Finding the biaxial strain in the (0001) plane that gives ZrHfTiTe6 (P3m1) a chosen volume per atom

This section looks for the biaxial strain in the (0001) plane at which ZrHfTiTe6 (P3m1) has a volume per atom of 26.819 Å³. A deviation of 0.060 Å³ is allowed. The calculations use PBE+D3(BJ) in GPAW. The set of possible settings is -1.5, -0.75, 0, +0.75 and +1.5 %, and no others can be run.

The first calculation is at 0 %. The result is 27.087 Å³. So far the result is too high. Since stretching a crystal usually gives it more volume, the next setting should be -1.5 %. The run with -1.5 % gives 26.502 Å³. I drew a straight line through the last two results. It meets the target at about -0.69 %. The nearest setting is -0.75 %, which gives 26.791 Å³. This is within the tolerance. The search is complete.